The question is which of 12 crystals that contain oxygen has an effective electron mass of 0.53 mₑ, within 0.03 mₑ. The effective electron mass is calculated with AM05 in SIESTA, for one candidate at a time. Before these calculations, the structures were relaxed with PBEsol. Below, the minimum direct gap of each candidate is given. All values stem from earlier calculations.

| candidate | structure | minimum direct gap (eV) |
|---|---|---|
| LaLuO3 | P3m1 | 4.362 |
| Si2CO6 | C222 | 6.237 |
| AlGa2InO6 | R3 | 2.825 |
| SrCaZr2O6 | Fm-3m | 3.214 |
| ScAlGaInO6 | R3 | 3.079 |
| SrSnO3 | Imma | 1.795 |
| Ba2CaTi3O9 | Cmmm | 1.935 |
| Sr3ZrTi2O9 | P-3m1 | 2.385 |
| LaYO3 | P-3m1 | 3.936 |
| AlInO3 | R3c | 2.423 |
| BaAlGaCl2O3 | P-62c | 3.200 |
| Si2SnO6 | C2 | 3.540 |

Earlier work on crystals that contain oxygen gives a rule. A larger minimum direct gap mostly means a larger effective electron mass. The search follows this rule.

First, LaYO3 is calculated. The result is 1.04 mₑ. This lies above the target. A crystal with a smaller minimum direct gap is tried next: SrSnO3, at 1.795 eV. The result is 0.35 mₑ. On a straight line through the last two points, the target lies at a minimum direct gap of about 2.354 eV. Sr3ZrTi2O9, with 2.385 eV, is nearest among those left. Its result is 0.56 mₑ. This crystal is the one sought. The search took three runs.